### Screening crystals of space group I-42m for a given formation energy

This section describes how I searched 13 crystals of space group I-42m for a formation energy of −2.8260 eV/atom (within 0.1000 eV/atom), computing the formation energy for each candidate in turn with MACE-MPA-0 in MACE. Each candidate's volume per atom was already available from earlier calculations. I list them here.

| candidate | volume per atom (Å³) |
|---|---|
| LaYSc2O6 | 13.0 |
| ZrHf2NbO8 | 11.4 |
| Zr3HfSe8 | 24.6 |
| Cu3BiO4 | 12.0 |
| CaTi2PbO6 | 12.1 |
| KLaHf2O6 | 13.8 |
| CaIn2Se4 | 32.9 |
| Cu2HgSiSe4 | 23.4 |
| Zr3HfO8 | 11.7 |
| BaRu2PbO6 | 13.1 |
| Ta3GeO8 | 11.6 |
| Zr2TiSnO8 | 11.4 |
| Zr3HfS8 | 21.0 |

To choose among the candidates, I relied on earlier results for crystals of space group I-42m: in these, the formation energy is mostly higher where the volume per atom is larger.

The first candidate is CaIn2Se4, whose formation energy comes out as −0.8996 eV/atom. Because this is too high, I picked Zr3HfS8 next, with a smaller volume per atom (21.0 Å³). The calculation yields −1.3070 eV/atom. To bring the result down, I turned to CaTi2PbO6, which has a smaller volume per atom of 12.1 Å³. Its result is −2.8533 eV/atom. With this result, the crystal meets the target value −2.8260 eV/atom, and no further candidates were needed.